Calculations with MACE-MPA-0 in MACE 0.3.16 were used to find at which strain along [0001] under uniaxial stress the density of NiSb (NiAs type) came to 8.392 g/cm³, within 0.009 g/cm³. Calculations could be carried out only at -2, -1, 0, +1 and +2 %.

Starting at 0 %, the calculation returned 8.441 g/cm³. It was known that stretching a crystal usually lowers its density. As the value was too high, +1 % was chosen next, and it gave 8.396 g/cm³. This lay within the tolerance, and no further settings were tried.